Electron affinity across films with (11-20) faces that contain fluorine: finding a suitable candidate

The task is to find which of 13 films with (11-20) faces that contain fluorine has an electron affinity of 0.94 eV, within 0.09 eV. The electron affinity is computed with PBE in GPAW, one candidate at a time.

Earlier calculations give the following values of mean nearest-neighbour distance for the candidates:

```
candidate        crystal structure                    film  mean nearest-neighbour distance (Å)
Rb2SnF6(11-20)               P-3m1                   9.3 Å                                2.184
Sr4BrN2F(11-20)                  –  8 Å, Br at the surface                                2.500
LuF3(11-20)                  P-3m1                   7.7 Å                                2.160
CsNaF2(11-20)                 R-3m                   5.7 Å                                2.466
Cs2IF(11-20)                  R-3m                   7.2 Å                                3.147
BaSrF4(11-20)                 R-3m                   8.6 Å                                2.507
PbClF(11-20)              P6_3/mmc                   4.3 Å                                2.469
BaCaF4(11-20)                 R-3m                   8.4 Å                                2.376
YAgF4(11-20)                  R-3m                   6.0 Å                                2.199
Sr2NF(11-20)                  R-3m                   7.6 Å                                2.445
Sr4N2ClF(11-20)                  –  8 Å, Cl at the surface                                2.495
NaYF4(11-20)                  R-3m                   5.9 Å                                2.195
BaCeO2F2(11-20)                R3m                   4.1 Å                                2.260
```

We rely on a trend seen earlier for films with (11-20) faces that contain fluorine: where the mean nearest-neighbour distance is larger, the electron affinity is mostly smaller. This helps decide which candidate comes next.

Starting with NaYF4(11-20), we obtain 2.11 eV. Too high. We move to a crystal with a larger mean nearest-neighbour distance, namely Sr4BrN2F(11-20) (2.500 Å), which gives 2.01 eV. To bring the value down toward the target, we try a larger mean nearest-neighbour distance. BaSrF4(11-20), at 2.507 Å, gives 0.96 eV. That result is within the tolerance, so this crystal is the one sought.